At which strain along [110] under uniaxial stress does the volume per atom of SiGe (I-4m2) come to 21.28 Å³, within 0.01 Å³? Calculations with Tersoff, run in LAMMPS, are used to settle this. Runs are possible only at the following settings: 0, +1, +2 and +3 %.

A first calculation at +3 % yields 21.54 Å³. The latest result is too high. The next setting is taken from the side indicated by the fact that stretching a crystal usually gives it more volume, so the search proceeds to +1 %, where the value is 21.36 Å³. From the last two points, a linear estimate places the target at roughly +0.1 %. The run at 0 %, the closest setting on offer, returns 21.28 Å³. This meets the target within the allowed tolerance, and the search ends with three runs in total.